Here is how I found the biaxial strain in the (110) plane at which Sr2HfTiO6 (P4/mmm) has a minimum direct gap of 2.32 eV, to within 0.01 eV. All runs were done with PBEsol in VASP 6.6.1. Bear in mind that the calculations can be set up at 0, +1.5, +3 and +4.5 % and at no other settings.

I started at +4.5 % and got 2.24 eV. Because the run at the end of the range already gave too low a value, the remaining candidates all lay on one side of it. Of those, +3 % was next, and it gave 2.32 eV. Since this lies within the tolerance, the search was complete after two runs.